Goal: find the biaxial strain in the (001) plane that brings the in-plane stress of SiGe (zinc blende) to 0.95 GPa, give or take 0.20 GPa. Method: PBE, code: CP2K. The setup allows runs at -1.5, -0.75, +0.75 and +1.5 % and at nothing in between.

Our first setting is +1.5 %. It gives 2.06 GPa. Our last value was too high, and since more stretching needs more tensile stress, we know where to look next. The run at -0.75 % gives -1.11 GPa.

The linear estimate from the two latest results is about +0.71 %. At +0.75 %, the nearest available setting, the result is 1.06 GPa. This is within the tolerance, and the search is complete after three runs.